Target for this search: an ionisation energy of 2.557 eV, within 0.090 eV, among 11 films with (110) faces. The candidates are calculated one by one with PBE in CP2K. The structures used here are those obtained from a relaxation with PBEsol. For each candidate, the band gap is available from earlier work and is summarised here.

```
candidate      crystal structure    film  band gap (eV)
AlGaInP3(110)             C222_1  15.9 Å           0.73
YNbO4(110)                  C2/c   9.5 Å           3.46
LaH3(110)                  Fm-3m   5.8 Å           0.65
Sc3In2N5(110)             I4/mmm   9.1 Å           1.13
Pb2TeSe(110)              Pmc2_1   6.3 Å           1.03
HgTe(110)            zinc blende   4.6 Å           1.39
Si2N2O(110)               Cmc2_1  18.8 Å           4.00
ZrHfO4(110)               I4_1/a   3.6 Å           3.74
HfSnS4(110)                 Imma  10.2 Å           1.12
BP(110)              zinc blende  20.8 Å           0.39
HgS(110)             zinc blende   4.2 Å           1.28
```

Earlier results for films with (110) faces show that those with a larger band gap mostly have a higher ionisation energy. This trend guides the choice of candidates here. The search began with HgTe(110). Its ionisation energy came out as 4.878 eV. As the value is too high, the search moved to a smaller band gap, choosing LaH3(110) (0.65 eV). The calculation gave 2.515 eV. The result matches the target of 2.557 eV, so this is the crystal that was looked for. The search took two runs.